### Strain along [010] under uniaxial stress as a handle on the volume per atom of Cd4Se3S (Cm)

I looked for the strain along [010] under uniaxial stress that brings the volume per atom of Cd4Se3S (Cm) to 27.462 Å³, within 0.010 Å³, using PBEsol in VASP 6.6.1. Runs are limited to 0, +1, +2 and +3 %, and no other settings are available.

I started at 0 % and got 27.354 Å³.

The current value is too low, and stretching a crystal usually gives it more volume. That makes +1 % the sensible next step. It gave 27.425 Å³.

Right direction, not enough distance. Going further to +2 % gives 27.488 Å³.

No setting hits the target here. +1 % and +2 % are neighbours, and 27.462 Å³ lies between their results, but neither lands within the tolerance. The closest is +2 %, with 27.488 Å³. A straight line between the two results reaches 27.462 Å³ at about +1.6 %.